# Screening crystals that contain lead for a target volume per atom

We are given 8 crystals that contain lead and wish to find one whose volume per atom lies within 0.7 Å³ of 15.5 Å³. The volume per atom is computed for a single candidate at a time, with vdW-DF-cx in SIESTA. The known mean atomic masses of the candidates are these.

| candidate | mean atomic mass (u) |
|---|---|
| RuPbO4 (Cmmm) | 62.04 |
| Hg2Pb3S5 (C2/m) | 118.31 |
| Ba2HfPbO6 (P4/mmm) | 75.63 |
| HgPbS2 (R3m) | 117.98 |
| Ba2ZrPbO6 (P4/mmm) | 66.91 |
| Ba2TiPbO6 (P4/mmm) | 62.57 |
| ZrNbPb2O6 (I4mm) | 69.45 |
| Ge2SnPb (P-4m2) | 117.79 |

Among crystals that contain lead, a higher mean atomic mass has mostly gone with a larger volume per atom in earlier results, and this guides which candidate to try.

1. The first candidate is RuPbO4, whose volume per atom comes out at 12.9 Å³.
2. Too low, so a higher mean atomic mass is wanted. We take ZrNbPb2O6 (69.45 u), which yields 13.8 Å³.
3. The result is below the target. The next candidate should have a higher mean atomic mass, and Ba2HfPbO6, at 75.63 u, gives 15.2 Å³.

This crystal is therefore the one we wanted, found after three runs.